### Screening crystals of four elements for a given refractive index

Target: a refractive index of 1.87, within 0.04. Candidates: 12 crystals of four elements. Each is calculated in turn with PBE in VASP.

Band gap for each candidate, from earlier calculations:

```
candidate  structure  band gap (eV)
NaCNO            R3m          4.431
LaYAl2O6       P-3m1          3.409
LiCNO             Cm          4.795
ZrHfGeO6        P3m1          2.050
CsAlSO          Imma          2.996
Li2SnTeO6         R3          1.768
Sr2TiPbO6       Amm2          0.901
LaYGa2O6         R32          3.493
LiLaSO        P4/nmm          3.174
Sr2P2CCl2       C2/m          1.624
TaAlPb2O6     P4/mmm          1.561
ZrTiGe2O6       P4mm          1.687
```

For crystals of four elements, earlier results indicate that the refractive index is mostly lower where the band gap is larger. The search uses this to decide which candidate to try. First candidate: Sr2TiPbO6, with 2.33. Too high. Next is a crystal with a larger band gap, CsAlSO at 2.996 eV. Result: 1.88. This is the crystal searched for. The search ends.